Biaxial strain in the (001) plane and the density of CaAl2 (cubic Laves)

This entry tracks a search over biaxial strain in the (001) plane for CaAl2 (cubic Laves). The target is a density of 2.403 g/cm³ within 0.007 g/cm³, and each run uses PBEsol in Quantum ESPRESSO 7.5. Runs can be done at 0, +1, +2 and +3 % only.

Run 1, at 0 %, comes out at 2.499 g/cm³. With the value too high and the fact that stretching a crystal usually lowers its density, +2 % is the next setting to run. It yields 2.423 g/cm³. That step went the right way but not far enough, so the next run goes further, to +3 %. It gives 2.387 g/cm³. No setting meets the tolerance. +2 % and +3 % are neighbours and bracket 2.403 g/cm³, yet both miss. The nearer one is +3 %, with 2.387 g/cm³. Linear interpolation puts the target at roughly +2.6 %.